### Target in-plane stress of Pb4Te3Se (R-3m): scan over biaxial strain in the (0001) plane

We searched for the biaxial strain in the (0001) plane that brought the in-plane stress of Pb4Te3Se (R-3m) to −1.6 GPa, within 0.2 GPa, using LDA calculations in VASP 6.6.1. The available settings were -2.4, -1.2, +1.2 and +2.4 %, and no runs were made at other values.

We started at +2.4 %, which gave 1.5 GPa. The result was too high, and it is known that more stretching needs more tensile stress. The search therefore moved to −1.2 %, which gave −0.8 GPa.

Drawing a straight line through the last two results gave about −2.5 % for the target. The run at −2.4 %, the nearest possible setting, gave −1.7 GPa. With −1.7 GPa at −2.4 %, the target of −1.6 GPa was met, after three runs.

The table below lists all runs described above, in the order in which they were made.

| strain (%) | in-plane stress (GPa) |
|---|---|
| 2.4 | 1.5 |
| −1.2 | −0.8 |
| −2.4 | −1.7 |